Target density for LaYTa2O8 (C2) and the biaxial strain in the (100) plane that yields it

Question: at which biaxial strain in the (100) plane does the density of LaYTa2O8 (C2) reach 7.910 g/cm³, within 0.010 g/cm³? Calculations with PBEsol in Quantum ESPRESSO answer it. Runs are available only at -2.4, -1.6, -0.8 and 0 %.

First run: -0.8 %, giving 7.831 g/cm³. Current value: too low. It is known that stretching a crystal usually lowers its density. That points to -1.6 %, which gives 7.908 g/cm³. That is close enough to 7.910 g/cm³. Search done after two runs.